Biaxial strain in the (001) plane needed to reach a target density in Al2InAs2N (I-4m2)

We look for the biaxial strain in the (001) plane at which the density of Al2InAs2N (I-4m2) equals 4.624 g/cm³, allowing a tolerance of 0.004 g/cm³. The answer comes from calculations with PET-OMat-S in UPET. The data set covers the settings -1, 0, +1 and +2 % and no others.

At 0 %, the starting point, the result is 4.679 g/cm³. The value so far is too high. Since stretching a crystal usually lowers its density, the next setting to try is +2 %, which gives 4.624 g/cm³. This meets the target within the tolerance, and the search stops after two runs.